Calculations with rVV10 in the unnamed code are used to find the pressure at which the density of H2SeC6S2I2 (P-1) comes to 3.359 g/cm³, within 0.040 g/cm³. The available runs cover 0, 2, 4, 6 and 8 GPa and nothing in between.

At 6 GPa, the first calculation yields 4.058 g/cm³. So far the result is too high, and pressure raises the density. That points the search toward 4 GPa, where the value becomes 3.891 g/cm³. A linear estimate from the last two results points to about −2.4 GPa. We run the nearest available setting, 0 GPa, and get 3.382 g/cm³. The value meets the target of 3.359 g/cm³ within the tolerance. The search is complete after three runs.